The band gap of AlN (wurtzite) should come to 4.195 eV (tolerance 0.006 eV). The biaxial strain in the (11-20) plane is varied, and each setting is calculated with revTPSS in VASP 6.6.1. The available settings are -2.25, -1.5, -0.75 and 0 %, and no others can be run.

At 0 % the result is 4.108 eV.

With the first run at the end of the range and the result too low, the search can only go one way. −1.5 % comes next and gives 4.195 eV.

That is within the tolerance of the target, so the search stops here.